## Finding the pressure that gives NaZnCO3F (P-6m2) the wanted mean nearest-neighbour distance

Using vdW-DF-cx in VASP 6.6.1, we look for the pressure at which NaZnCO3F (P-6m2) has a mean nearest-neighbour distance of 1.6147 Å, give or take 0.0010 Å. Calculations are only available at the following settings: 0, 2, 4 and 6 GPa.

The starting point is 0 GPa, with a result of 1.6378 Å. So far the result is too high. We know that pressure usually brings the atoms closer together, and that points the search toward 2 GPa. The run with 2 GPa gave 1.6291 Å.

A straight line through the last two runs reaches the target at about 5.3 GPa. The nearest available setting is 6 GPa, which gives 1.6142 Å. That is inside the tolerance for a target of 1.6147 Å, so we stop after three runs.